**Locating a prescribed work function among films that contain nitrogen**

Task: among 8 films that contain nitrogen, find one with a work function of 2.0 eV (tolerance 0.1 eV). Method: r2SCAN, in the unnamed plane-wave code, one candidate per run. Mean nearest-neighbour distance of the candidates, from earlier calculations:

```
candidate         crystal structure    film  mean nearest-neighbour distance (Å)
Hf2NbVN4(010)                    Cm   4.7 Å                                 2.06
ThN(001)                  rock salt  12.8 Å                                 2.51
Ta2CN(110)                   Cmc2_1   8.2 Å                                 2.14
VMoN2(11-20)                  P-6m2   7.0 Å                                 2.02
HfN(10-10)                NiAs type   5.4 Å                                 2.17
Hf2Ti2C3N(11-20)               R-3m   7.9 Å                                 2.12
HfTiNbN3(11-20)                P3m1   6.2 Å                                 2.04
Hf2TiN3(100)                 P2_1/m   5.4 Å                                 2.01
```

Among films that contain nitrogen, a larger mean nearest-neighbour distance has mostly gone with a smaller work function in earlier results. The choice of candidate follows this trend.

First, Hf2NbVN4(010). Result: 3.5 eV. The result exceeds the target. Next: ThN(001), whose mean nearest-neighbour distance is larger (2.51 Å). Result: 1.9 eV. This meets the target of 2.0 eV, so the search ends with this crystal.